Calculations with HSE06@PBE, run in GPAW, are used to locate the number of layers at which the electron affinity of WTe2 (P6_3/mmc) comes to 3.17 eV, with a tolerance of 0.01 eV. The crystal structures had been relaxed beforehand with rev-vdW-DF2. Calculations are available at 1, 2, 3 and 4 layers and at no other settings.

We begin at 3 layers, where the calculation yields 3.42 eV. Because one result cannot indicate the direction, and this one lies above the target, a second point at 4 layers is calculated. It comes out at 3.46 eV. Having gone in the wrong direction, the search continues on the opposite side at 1 layer, where the result is 3.17 eV. The target of 3.17 eV is thereby met within the tolerance, after three runs in all.

For reference, the table below lists every run in the sequence in which it was made.

| layers | electron affinity (eV) |
|---|---|
| 3 | 3.42 |
| 4 | 3.46 |
| 1 | 3.17 |